Calculations with PBE in SIESTA serve to determine the biaxial strain in the (0001) plane at which LiNbO3 (R3c) reaches a minimum direct gap of 3.407 eV, within 0.004 eV. The accessible settings are limited to -1.5, -0.75, 0, +0.75 and +1.5 %, and no intermediate values can be run.

Starting at 0 %, the result is 3.366 eV. The result lies below the target, but one run cannot tell which way to move. At +1.5 %, the second run gives 3.326 eV. Next, a linear estimate through the last two runs gives about -1.54 %, so the run is made at -1.5 %, the nearest available. It gives 3.406 eV. Here the result falls within the tolerance, which concludes the search.

All runs described above are listed below in the order in which they were made.

```
strain (%)  minimum direct gap (eV)
0                             3.366
1.5                           3.326
-1.5                          3.406
```